The biaxial strain in the (001) plane at which the mean nearest-neighbour distance of PbSe (rock salt) reaches 2.97 Å, within 0.01 Å, was determined from PBEsol calculations performed with VASP. Only the settings -2.4, -1.6, -0.8 and 0 % could be sampled in the calculations.

A first run at -1.6 % gave 3.00 Å.

The value obtained so far was too high. Since stretching a crystal usually moves its atoms apart, the search moved to -2.4 %, which gave 2.98 Å. The search was completed after two runs, the setting -2.4 % giving 2.98 Å, which satisfies the target.